A search among crystals that contain silicon for a given band gap

The task is to find, among 11 crystals that contain silicon, one with a band gap of 2.54 eV ± 0.10 eV. Candidates are calculated one by one with r2SCAN+D3(BJ) in the unnamed plane-wave code. The structures were relaxed with PBE before these calculations. The mean atomic mass of each candidate is listed below. These values are already known.

```
candidate    structure  mean atomic mass (u)
Na4SiGeO6           Cm                 24.06
Ti3NbSi2Ge2         Pm                 54.74
Si3Ge4Sn2C          Cm                 62.42
Zr3SiO8           Pmm2                 35.81
Si4Ge4SnC         Imm2                 53.36
SiSn              Amm2                 73.40
ZrWSi2Ge2         Amm2                 79.42
K2BaSi4           Ima2                 46.84
SiC                R3m                 20.05
SrCaSi            Pnma                 51.93
SnSiO4            Cmmm                 35.13
```

Earlier results for crystals that contain silicon show that a higher mean atomic mass mostly goes with a smaller band gap. This guides the choice among the candidates.

The first candidate is SrCaSi. Its band gap comes out at 0.71 eV. The value is too low. So the next pick is SnSiO4, whose mean atomic mass is lower, at 35.13 u. It gives 2.51 eV. This is the crystal sought. The search took two runs.